The task here is to find, among 16 crystals of space group C2/m, a crystal whose formation energy is -1.6257 eV/atom within 0.1000 eV/atom. Each candidate is calculated in turn with PBEsol in SIESTA 5.4.2.

The following table gives the mean nearest-neighbour distance for each candidate. All values come from earlier calculations.

```
candidate   mean nearest-neighbour distance (Å)
NaLi2Rh3O6                                 2.09
Fe2Co3                                     2.45
Ta3AlCo8                                   2.46
In4SiO8                                    1.98
Sc2Ge2O7                                   1.83
Si4Ge                                      2.37
Lu2Si2O7                                   1.74
Hf7NbN8                                    2.23
TaAlN2O                                    1.92
TaMoC2                                     2.15
Ta2MoC3                                    2.20
Zr3Si2O10                                  1.82
MgHgTe10                                   2.86
Sn4TeSe2S                                  2.97
Sr2TaAlTe6                                 2.86
TaP2                                       2.45
```

For crystals of space group C2/m, earlier results indicate that the formation energy is mostly higher where the mean nearest-neighbour distance is larger. The choice of candidates follows this trend. Starting with NaLi2Rh3O6, we obtain a formation energy of -1.3380 eV/atom. This is too high, so the next candidate should have a smaller mean nearest-neighbour distance. We take In4SiO8, with a mean nearest-neighbour distance of 1.98 Å, and obtain -1.7090 eV/atom. This value lies within the tolerance of the target, so this crystal is the one we were looking for.